Question: at which biaxial strain in the (0001) plane does the density of Ga2BAs3 (P3m1) reach 5.06 g/cm³, within 0.01 g/cm³? We answer it with calculations using MACE-MPA-0 in MACE. The available settings are -1, 0, +1 and +2 %. There are no runs at any other setting.

The first run is at +1 % and gives 4.98 g/cm³. Current value: too low. The physics says that stretching a crystal usually lowers its density, so the next setting is -1 %, and it yields 5.13 g/cm³. On a straight line through the last two results, the target sits at about -0.1 %. At 0 %, the nearest setting, we get 5.06 g/cm³. That meets the target of 5.06 g/cm³ within the tolerance, which ends the search.